ZnInNiSb (P3m1): locating the biaxial strain in the (0001) plane that yields a chosen Fermi velocity

The question is at which biaxial strain in the (0001) plane the Fermi velocity of ZnInNiSb (P3m1) reaches 7.55 ×10⁵ m/s, within 0.01 ×10⁵ m/s. Calculations with PBEsol in Quantum ESPRESSO are used to answer it. Structural relaxation was carried out separately, with PBE, before the present calculations. The accessible settings are limited to 0, +0.5, +1 and +1.5 %, and the answer is therefore confined to these values.

Starting at 0 %, the calculation yielded 7.67 ×10⁵ m/s.
Because the first run was made at the extreme setting and its result was too high, the search can proceed in one direction only. The run at +1 % followed and gave 7.60 ×10⁵ m/s.
According to a linear estimate based on the last two runs, the target lies at about +1.71 %. The nearest possible setting is +1.5 %, and it gave 7.55 ×10⁵ m/s.
The target is thus met within the tolerance, and the search concludes.